Among 12 sulfur-doped crystals, the aim was to find one with a change in volume per atom of 1.31 % within 0.20 %. The change in volume per atom was calculated for one candidate at a time with MACE-MPA-0+D3(BJ) in MACE 0.3.16.

Values of the distance to the site's neighbours from earlier calculations are given for all candidates in the table that follows.

| candidate | crystal structure | defect | mean distance to neighbours (Å) |
|---|---|---|---|
| Si3Ge3N8 | P-6 | S-doped, cell of 28 atoms | 2.11 |
| SrCl2 | fluorite | S-doped, cell of 24 atoms | 2.91 |
| YAl3N4 | P3m1 | S-doped, cell of 32 atoms | 2.27 |
| Bi3SbTe5Se | R3m | S-doped, cell of 40 atoms | 2.79 |
| MgCl2 | CdI2 type | S-doped, +1% biaxial strain in the (0001) plane, cell of 54 atoms | 2.40 |
| Sb2TeSe2 | R3m | S-doped, cell of 35 atoms | 2.67 |
| GaAlAs2 | R3m | S-doped, cell of 28 atoms | 2.45 |
| GaInTeSe | P-6m2 | S-doped, cell of 32 atoms | 2.53 |
| Cu3N | ReO3 type | S-doped, cell of 32 atoms | 2.44 |
| Ga4Sb2AsP | Pm | S-doped, cell of 32 atoms | 2.50 |
| Si2N2O | Cmc2_1 | S-doped, cell of 30 atoms | 2.15 |
| Ir2Br3Cl3 | Pm | S-doped, cell of 32 atoms | 2.23 |

Earlier results for sulfur-doped crystals showed that those with a larger distance to the site's neighbours mostly had a smaller change in volume per atom. This guided the choice of candidates. The first candidate was S-doped SrCl2, for which the change in volume per atom came out as -0.87 %. As the last result was too low, the search moved to a smaller distance to the site's neighbours and took S-doped Sb2TeSe2 (2.67 Å), giving -0.85 %. The value was below the target. A crystal with a smaller distance to the site's neighbours, S-doped MgCl2 at 2.40 Å, was calculated next and yielded 1.44 %. With this result, the crystal that was looked for had been found.